# Searching crystals that contain aluminium for a target longitudinal speed of sound

Using PET-MAD-S 1.6+D3(BJ) in UPET 0.3.1, we look through 12 crystals that contain aluminium one by one for a longitudinal speed of sound of 4.487 km/s, within 0.100 km/s. From previous calculations, the mean nearest-neighbour distance of each candidate is as follows.

\begin{tabular}{lrr}
\hline
candidate & structure & mean nearest-neighbour distance (Å) \\
\hline
Y2AlGa3In2N8 & Pm & 1.998 \\
AlCuSeS & Cc & 2.292 \\
AlGa2Sb2As & Imm2 & 2.559 \\
AlGa3P2N2 & Cm & 2.039 \\
GaAlAs2 & P3m1 & 2.444 \\
LiHfAlPd & F-43m & 2.713 \\
Al6SbAs4P & C222 & 2.439 \\
Al2B3As4P & Cm & 2.122 \\
Al2CS & P3m1 & 2.026 \\
Al2In2SbP3 & Amm2 & 2.458 \\
Al2Ga2InAs5 & Cm & 2.457 \\
AlInAg2W4O16 & P2 & 1.877 \\
\hline
\end{tabular}

The choice is guided by earlier results for crystals that contain aluminium, in which candidates with a larger mean nearest-neighbour distance mostly have a lower longitudinal speed of sound.

We start with AlGa3P2N2, which gives 6.949 km/s. The result is too high. Choosing a larger mean nearest-neighbour distance, we take AlGa2Sb2As, whose mean nearest-neighbour distance is 2.559 Å, and get 4.496 km/s. The result meets the target of 4.487 km/s, so this is the crystal we wanted.